The search concerns 13 crystals of three elements, and the goal is a mean nearest-neighbour distance of 2.900 Å, within 0.040 Å. With SevenNet-0 in SevenNet, the candidates are calculated one at a time. The following table gives the mean atomic mass, known already, for all candidates.

| candidate | structure | mean atomic mass (u) |
|---|---|---|
| Cu2AgSn | Amm2 | 88 |
| AgBiSe2 | R-3m | 119 |
| Rb2SnBr6 | Fm-3m | 85 |
| AlGa4N5 | Imm2 | 38 |
| ZnCd3O4 | P-43m | 58 |
| Na2HgO2 | I4/mmm | 56 |
| SnPbO3 | cubic perovskite | 75 |
| CaSnS3 | P4mm | 51 |
| RbHgF3 | cubic perovskite | 69 |
| NiSiGe | P4/nmm | 53 |
| CrMoB2 | I4_1md | 42 |
| HfMoN2 | P4/mmm | 76 |
| NaSnO3 | P4mm | 38 |

For crystals of three elements, earlier results link a higher mean atomic mass to a larger mean nearest-neighbour distance in most cases. The choice of the next candidate follows this rule.

Calculated first, AlGa4N5 has a mean nearest-neighbour distance of 1.941 Å.

Since the value falls short of the target, the search moves to AgBiSe2, whose mean atomic mass of 119 u is higher. Its result is 2.915 Å.

Here the target of 2.900 Å is met, and the crystal in question has been found after two runs.